The task is to identify which of 13 crystals that contain titanium has a maximum zone-centre phonon frequency without LO shift of 361.40 cm⁻¹ within 10.00 cm⁻¹. Candidates are calculated one after another with GFN1-xTB, using tblite.

The volume per atom of each candidate, known from earlier calculations, is listed in the following table.

| candidate | structure | volume per atom (Å³) |
|---|---|---|
| TiSi4GeN8 | F-43m | 9.33 |
| TiS2 | Fd-3m | 18.79 |
| HfTi7N8 | P2/m | 9.25 |
| TiW2MoS8 | Pmm2 | 17.12 |
| HfTi3C3N | R3m | 10.10 |
| Ti2O | CdI2 type | 12.53 |
| Ti2N | rutile | 12.34 |
| TiMo3Se8 | Pmm2 | 20.07 |
| TiGa3N4 | Pm-3m | 9.96 |
| HfTi6C7 | R-3m | 10.08 |
| TiMoS4 | Cmmm | 18.97 |
| TiSe | WC type | 17.97 |
| Ti3CN2 | C2/m | 9.42 |

Among crystals that contain titanium, earlier results indicate that the maximum zone-centre phonon frequency without LO shift is mostly lower where the volume per atom is larger. This trend was used in selecting candidates. A first calculation is performed for TiMo3Se8 and yields a maximum zone-centre phonon frequency without LO shift of 285.42 cm⁻¹. With the result below the target, TiSe is selected next for its smaller volume per atom of 17.97 Å³. This yields 203.84 cm⁻¹. The result for TiSe departs from the target despite the rule of thumb. Since the volume per atom is evidently not all that matters, the search is continued with the remaining candidates. A crystal with a smaller volume per atom is required because the result lies below the target. Ti2O, with a volume per atom of 12.53 Å³, is calculated next and gives 344.79 cm⁻¹. The straight line through the latest two results reaches the target near a volume per atom of 11.89 Å³. Ti2N, whose volume per atom of 12.34 Å³ is the closest of the remaining candidates, is calculated next and gives 358.11 cm⁻¹. As this value lies within the tolerance of the target, the search among the crystals was concluded with this candidate.